We want the lattice parameter b of Bi2I5Br (single layer) to come to 12.5055 Å, give or take 0.0030 Å, and we look for the share of I replaced by Cl that does this. Each run is a PET-MAD-S 1.6+D3(BJ) calculation in UPET. Only 0, 40, 60, 80 and 100 % can be chosen as settings for a run.

The first run, at 0 %, gives 12.9171 Å.
With the first run at one end of the range giving too high a value, the search can only continue toward the other end. The next step is 40 %, which yields 12.5122 Å.
Right direction, not yet far enough. Going on to 60 % gives 12.5059 Å.
This is close enough to 12.5055 Å, so the search is complete after three runs.